At which biaxial strain in the (010) plane does ZnCd2Te3 (Imm2) have a mean nearest-neighbour distance of 2.686 Å? We accept a deviation of 0.001 Å. The calculations use PET-MAD-S 1.6 in UPET. You can run the calculation at -3, -2, -1 and 0 %, but at no other setting.

The search starts at 0 %, with a result of 2.712 Å. So far the result is too high. We use a known fact here: stretching a crystal usually moves its atoms apart. This points to -1 %, which gives 2.702 Å. A straight line through the last two points crosses the target near -2.6 %. The closest setting we can run is -3 %. It gives 2.686 Å. This is within the tolerance, so the search ends.

For reference, the table below lists the runs in the order in which they were carried out.

| strain (%) | mean nearest-neighbour distance (Å) |
|---|---|
| 0 | 2.712 |
| -1 | 2.702 |
| -3 | 2.686 |